Among 13 films with (110) faces that contain platinum, we look for a net spin moment per atom of 0.705 μB, allowing 0.040 μB. Candidates are calculated one after another with PBEsol in FLEUR.

The table below lists the density of states near the Fermi level for every candidate, taken from earlier calculations.

| candidate | crystal structure | film | DOS within 0.2 eV of the Fermi level (states/eV per atom) |
|---|---|---|---|
| FeNi2Pt(110) | Pmmm | 6.3 Å | 1.0 |
| Fe2Pt3Si(110) | – | 11 Å, Si at the surface | 0.6 |
| NiPt(110) | P4/mmm | 3.8 Å | 1.6 |
| Mn2PdPt(110) | Pmmm | 8.9 Å | 0.5 |
| Fe2PdPt(110) | Pmmm | 8.7 Å | 0.9 |
| FePt(110) | P4/mmm | 5.7 Å | 1.0 |
| Fe2NiPt3(110) | – | 11 Å, Ni at the surface | 0.8 |
| FeNiPt2(110) | Pmmm | 4.3 Å | 1.2 |
| FeCoPt2(110) | – | 8 Å, Co at the surface | 1.1 |
| Fe2NiPt(110) | Pmmm | 8.5 Å | 0.9 |
| CoNi2Pt3(110) | P4/mmm | 7.5 Å | 1.4 |
| FeCo2Pt3(110) | P4/mmm | 7.5 Å | 1.2 |
| CoNiPt2(110) | Pmmm | 8.6 Å | 1.2 |

We are guided by a trend from earlier results for films with (110) faces that contain platinum: a higher density of states near the Fermi level mostly comes with a smaller net spin moment per atom.

The first result, for Fe2PdPt(110), is 1.675 μB. The result is above the target. Next is CoNi2Pt3(110), with a higher density of states near the Fermi level of 1.4 states/eV per atom, giving 0.702 μB. This is the crystal we were after, which completes the search.